The target is a band gap of 1.8 eV, with a tolerance of 0.2 eV, among 13 crystals of 6 elements. Each candidate is calculated separately with r2SCAN in VASP. These runs start from structures that had already been relaxed with PBEsol.

For each candidate the mean atomic mass is already available, as listed here.

| candidate | mean atomic mass (u) |
|---|---|
| Rb2ZnCdH4I6O2 (P1) | 71.63 |
| Sr2ZrTi2SnPb2O12 (I4mm) | 54.36 |
| Li4H8IBr2ClO4 (Pm) | 21.10 |
| Li4H8I2BrClO4 (Pm) | 23.45 |
| Ba2SrPbI2Cl2F4 (Pm) | 80.85 |
| Li4TaNbVBiO12 (R3) | 37.68 |
| NaCa2LiSi2H2O8 (P1) | 18.52 |
| BaLi2MgAsPO8 (P3) | 29.24 |
| AlGa2InBiSbAs2 (Pm) | 95.23 |
| Zn2CdHgP2BrCl (Cm) | 77.63 |
| SrCaH4C2Cl2O6 (Cm) | 20.17 |
| Ba2ZrHf2TiPb2O12 (Fmmm) | 68.86 |
| ZrHfTa2Nb2V2C8 (R3m) | 63.46 |

Among crystals of 6 elements, a higher mean atomic mass has mostly gone with a smaller band gap in earlier results, so the next candidate is chosen accordingly.

For ZrHfTa2Nb2V2C8, the first candidate, the result is 0.0 eV. The last result lies below the target. Going to a lower mean atomic mass, the choice is Li4TaNbVBiO12 with 37.68 u, giving 2.0 eV. That matches the target within the tolerance, so the search stops with this crystal.